Goal: find one of 14 crystals that contain lithium with a refractive index of 1.74, within 0.03. Candidates are calculated one by one with PBEsol in VASP. The following table gives the known band gap of the candidates. All values are from earlier calculations.

```
candidate,structure,band gap (eV)
Li2SO4,Cmcm,6.15
KLi2Sb,Heusler,1.45
Li2AgCl3,Immm,2.50
LiInO2,P4_12_12,1.72
RbLiO,Pnma,2.45
LiSiBO4,I-4,6.46
NaLiC2,Imm2,3.33
Li2SiN2,I4/mmm,0.72
Li9P2N,R-3m,0.94
Li2HgI4,P-42m,1.52
LiIO4,I4_1/a,1.55
Li8SeS3,Pm-3m,2.92
Cs3LiBr4,Pm-3m,3.47
CaLi2PbO4,I-42m,1.58
```

In earlier results for crystals that contain lithium, the band gap and the refractive index mostly move in opposite directions. A larger band gap points to a lower refractive index. This guides the search.

We start with Cs3LiBr4. It gives 1.65. Below the target, so we move to a smaller band gap. Li8SeS3 has 2.92 eV and gives 2.02. A linear estimate from the last two results gives a band gap of about 3.34 eV. The closest remaining candidate is NaLiC2, at 3.33 eV. The result is 1.70. No crystal was found. The band gap of the wanted crystal is expected to lie between 2.92 eV and 3.33 eV, given the results and the rule that guided the search. None of the remaining candidates falls there. The nearest value came from NaLiC2: 1.70. The search used three runs in total.